### Finding the biaxial strain in the (10-10) plane that gives Fe8W3Mo (P3m1) a chosen volume per atom

The aim here is to find the biaxial strain in the (10-10) plane at which the volume per atom of Fe8W3Mo (P3m1) reaches 12.04 Å³, to within 0.02 Å³. This was done with calculations using SevenNet-0 in SevenNet. Only a fixed set of settings was available for the calculations, namely -2, -1, 0, +1 and +2 %, so the answer has to be one of these.

The search began with a run at 0 %, giving 12.16 Å³. It is known that stretching a crystal usually gives it more volume. As the result up to this point was too high, this pointed towards −2 %, which gave 11.95 Å³. A linear estimate from the last two runs puts the target at roughly −1.1 %, so the next run was at −1 %, the closest setting available. It gives 12.05 Å³. Since this is within the tolerance, the search stopped at this point, having taken three runs.